Among 15 crystals that contain gold, we look for an elastic constant C13 of 117.5 GPa with a tolerance of 4.0 GPa. The elastic constant C13 of each candidate is calculated with HSE06 in the unnamed code, one at a time. Earlier calculations give the formation energy of each candidate, as listed below.

```
candidate   structure  formation energy (eV/atom)
Au4W             I4/m                       0.519
AuSn        NiAs type                      -0.135
La2CuAu        P4/mmm                      -0.476
AuSi        NiAs type                       0.240
NbZnAu6        P4/mmm                      -0.010
BaAuSi2Ge        I4mm                      -0.371
NbAu3          P4/mmm                      -0.088
InNiAuSn         P3m1                      -0.224
NiAu2Sn        P4/mmm                       0.001
Ca2AuBrO2        R-3m                      -2.119
SrCuAuGe2       I-4m2                      -0.430
Y3Zn2Au        P4/mmm                      -0.571
InNi2Au        P4/mmm                      -0.117
Zn2AlAuTe4      I-42m                      -0.513
AlGaAu2O4        R-3m                      -1.553
```

To decide which candidate to try, we use what is known about crystals that contain gold. Earlier results show that those with a higher formation energy mostly have a higher elastic constant C13. The first candidate is Zn2AlAuTe4. Its elastic constant C13 comes out as 41.1 GPa. To raise the result, we choose a higher formation energy. The candidate Au4W (0.519 eV/atom) gives 166.6 GPa. Linear estimate: a formation energy of about 0.115 eV/atom. Nearest candidate left: NiAu2Sn, with 0.001 eV/atom. Result: 117.0 GPa. The result lies within the tolerance around the target, which makes this crystal the answer to the search.